Tuning the density of ZrRuN2 (R-3m) by biaxial strain in the (0001) plane

The question is at which biaxial strain in the (0001) plane the density of ZrRuN2 (R-3m) reaches 8.803 g/cm³, within 0.020 g/cm³. Calculations with PET-OMAD-S+D3(BJ) in UPET answer it. Runs are available only at -2, -1, 0, +1 and +2 %.

The first run, at 0 %, gives 9.034 g/cm³. So far the result is too high. Because stretching a crystal usually lowers its density, the search moved to +2 %. That run gave 8.789 g/cm³. No further runs are needed. The tolerance is met.